This record follows a search through 8 crystals that contain niobium for an elastic constant C44 of 47.5 GPa, within 4.0 GPa. Each candidate is calculated in turn with MACE-MPA-0, using MACE.

For each candidate, the volume per atom from earlier calculations is as follows.

```
candidate,structure,volume per atom (Å³)
NbCo4W,F-43m,12.37
ZrTiNbN3,P3m1,10.91
HfNb5N6,P-6m2,10.96
NbCo6Si3Ge3,P6mm,12.42
NaNbO3,R-3,13.52
ZrHf2Nb2N5,R-3m,11.49
Ba2TiNbO6,P4/mmm,13.79
Ti2NbSiC4,P3m1,12.86
```

In earlier results for crystals that contain niobium, the elastic constant C44 was mostly lower when the volume per atom was larger. The next candidate is chosen with this in mind.

The search begins with NbCo6Si3Ge3, and the result is 67.8 GPa. The value is too high, which points to a larger volume per atom. The next choice, Ti2NbSiC4 at 12.86 Å³, yields 45.6 GPa. The search therefore ends with this crystal.